## Identification of a crystal with a given mean nearest-neighbour distance from among crystals of space group Cm

From 10 crystals of space group Cm, a crystal is to be identified whose mean nearest-neighbour distance is 2.486 Å, within 0.030 Å. The mean nearest-neighbour distance is obtained one candidate at a time from PET-OMat-S calculations in UPET.

The candidates are listed below together with their known mean atomic mass.

| candidate | mean atomic mass (u) |
|---|---|
| Si4Ge7Pb3 | 88.74 |
| Si4Ge2Sn3C5 | 48.13 |
| AlGa4InAs5P | 68.86 |
| Pt5Mo | 178.56 |
| Ga5InAs2P4 | 61.43 |
| Si7Ge8C | 49.35 |
| AlGa2InP4 | 50.64 |
| Tl5BiSb4 | 171.79 |
| TaNbBi2 | 172.95 |
| Na3LiGe8N12 | 34.38 |

Since earlier results for crystals of space group Cm show that a higher mean atomic mass mostly accompanies a larger mean nearest-neighbour distance, this relation serves as a guide in choosing among the candidates.

The search begins with AlGa2InP4. Its mean nearest-neighbour distance is calculated to be 2.405 Å.

The value is too low. Taking Ga5InAs2P4 next, whose mean atomic mass is 61.43 u and thus higher, gives 2.421 Å.

A straight line through the last two results puts the target at a mean atomic mass of about 105.26 u. Of the crystals left, Si4Ge7Pb3 comes nearest, with 88.74 u. It gives 2.494 Å.

The search is thus complete: this crystal meets the requirement within the tolerance.